We now ask which of 14 crystals of three elements has a Fermi velocity of 7.418 ×10⁵ m/s, within 0.200 ×10⁵ m/s, calculating the Fermi velocity for one candidate at a time with LDA in GPAW 26.7.0. The crystal structures used here had been relaxed beforehand with PBE. As a guide, the following table gives the known mean atomic mass of each candidate.

| candidate | mean atomic mass (u) |
|---|---|
| HfTiN2 (P4/mmm) | 64 |
| TiMoN (R3m) | 53 |
| Ta2ZnGe (Pmmm) | 125 |
| SiGe2Pb (P3m1) | 95 |
| HgSnSe2 (R-3m) | 119 |
| TaPbSe2 (P-6m2) | 137 |
| FeCo2Pd (P4mm) | 70 |
| TiBeB (P-6m2) | 23 |
| TaWMo2 (P2/m) | 139 |
| Mn2TeSe (P3m1) | 79 |
| ScZr2Al (Heusler) | 64 |
| AlCo2Mo (P4/mmm) | 60 |
| Ca2ZnPt (Amm2) | 85 |
| CoNiB2 (P4/mmm) | 35 |

Among crystals of three elements, a higher mean atomic mass has mostly gone together with a higher Fermi velocity in earlier results. We use this trend to decide which candidate to try next.

1. Beginning with ScZr2Al, we find a Fermi velocity of 2.453 ×10⁵ m/s.
2. Since the value is too low, the search turns to a higher mean atomic mass, choosing TaWMo2 (139 u). It gives 7.303 ×10⁵ m/s.

Since this is within the tolerance of the target, this crystal is the one we were looking for.